## Search among crystals of space group P4/mmm for a crystal with a given formation energy

Candidates from 9 crystals of space group P4/mmm are calculated one by one with MACE-MPA-0 in MACE 0.3.16 until one has a formation energy of -1.43 eV/atom within 0.10 eV/atom.

The mean nearest-neighbour distance of each candidate, known from earlier calculations, is listed below.

```
candidate  mean nearest-neighbour distance (Å)
AlInSe2                                  2.857
ZrHfCN                                   2.304
NdTiSO2                                  2.229
Sr2TlAgO4                                2.260
LuNbPb2O6                                2.198
Lu2MgTiO6                                2.026
GdPtSn2                                  3.172
TiTaCo6                                  2.550
LuTiAl2O6                                1.974
```

Since earlier results for crystals of space group P4/mmm show that a larger mean nearest-neighbour distance mostly goes with a higher formation energy, the choice follows this trend.

LuNbPb2O6 comes first and gives -2.35 eV/atom. Since the result is too low, we turn to a larger mean nearest-neighbour distance and take TiTaCo6 (2.550 Å). It gives -0.25 eV/atom. A straight line through the last two results puts the target at a mean nearest-neighbour distance of about 2.352 Å. Of those left, ZrHfCN (2.304 Å) comes nearest and gives -1.44 eV/atom. This crystal matches the target of -1.43 eV/atom within tolerance and is the one sought, found after three runs.